The pressure is sought at which LaYO3 (P3m1) has an electronic permittivity of 4.756, to within 0.010. The electronic permittivity is calculated with PBEsol using Quantum ESPRESSO 7.5. Calculations are available only at the following settings: 0, 5, 10 and 20 GPa.

The first run, at 0 GPa, gives 4.703. The first run used the extreme setting at one end of the available range, and its value was already too low. Only settings on one side of it could therefore raise the value, and the next run used 10 GPa, which gave 4.806. A linear estimate based on the last two runs points to about 5.1 GPa, and the nearest available setting, 5 GPa, yields 4.755. This lies within the tolerance of the target value, and the search ends here.